For Co2RhIr (Cm), the strain along [010] under uniaxial stress is varied until the maximum atomic spin moment lies within 0.007 μB of 1.237 μB. The maximum atomic spin moment at each setting is calculated with WC in FLEUR. All calculations used structures relaxed beforehand with PBEsol. Runs are available only at -2, -1, 0, +1 and +2 %.

At 0 %, the starting point, the result is 1.171 μB. Since the result lies below the target and the direction of change is not yet known, a second run follows at +2 %: 1.240 μB. The result matches the target of 1.237 μB within the tolerance, so the search stops after two runs. Interpolation gives about +1.91 % as the setting for exactly 1.237 μB.